Finding the pressure that gives ZnSe (rock salt) the wanted Fermi velocity

The aim here is to find the pressure at which ZnSe (rock salt) has a Fermi velocity of 4.367 ×10⁵ m/s, within 0.020 ×10⁵ m/s. The calculations use rSCAN in VASP 6.6.1. Keep in mind that results exist only at 0, 2, 4 and 8 GPa.

The first run, at 0 GPa, gives 4.201 ×10⁵ m/s.

At the end of the range, the first run gave a value that is too low. That leaves settings on one side only. Next is 2 GPa, which gives 4.287 ×10⁵ m/s.

Drawing a straight line through the last two results puts the target near 3.9 GPa. The nearest setting we can use is 4 GPa, with a result of 4.369 ×10⁵ m/s.

This lands within the tolerance around the target of 4.367 ×10⁵ m/s, so no further runs are needed.